Finding the thickness of a film with (001) faces at which NaF (rock salt) reaches a set minimum direct gap

For NaF (rock salt), find the thickness of a film with (001) faces at which the minimum direct gap comes to 5.728 eV within 0.005 eV. Each run is a calculation with PBEsol in Quantum ESPRESSO. Only the following settings are available: 6.9, 9.3, 11.6 and 13.9 Å.

To begin, 9.3 Å is tried, giving 5.702 eV. Too low so far. A second run at 6.9 Å, needed to see the direction, gives 5.656 eV. Turning around after the wrong step, the run at 11.6 Å gives 5.729 eV. That result is close enough to the target of 5.728 eV, and the search stops after three runs.